Using PBE in SIESTA, we calculate the minimum optical phonon frequency of 8 crystals of space group R3m one at a time until we find one at 30.68 cm⁻¹, within 3.00 cm⁻¹.

Earlier calculations already give the volume per atom for every candidate. These values are collected here.

| candidate | volume per atom (Å³) |
|---|---|
| Ga2SbP | 25.8 |
| In2SbP | 31.8 |
| Al2PN | 15.4 |
| Al2SbP | 25.6 |
| MgSnN2 | 14.9 |
| KNbSe3 | 28.2 |
| ZnSnN2 | 14.3 |
| ZnCdTe2 | 33.6 |

Earlier results for crystals of space group R3m show that those with a larger volume per atom mostly have a lower minimum optical phonon frequency. We use this to guide the choice of candidates.

Our first calculation was for In2SbP. Its minimum optical phonon frequency is 41.35 cm⁻¹.

Too high. We therefore moved to a larger volume per atom and took ZnCdTe2, with 33.6 Å³. It yields 31.33 cm⁻¹.

This is within the tolerance, so this crystal is the one sought.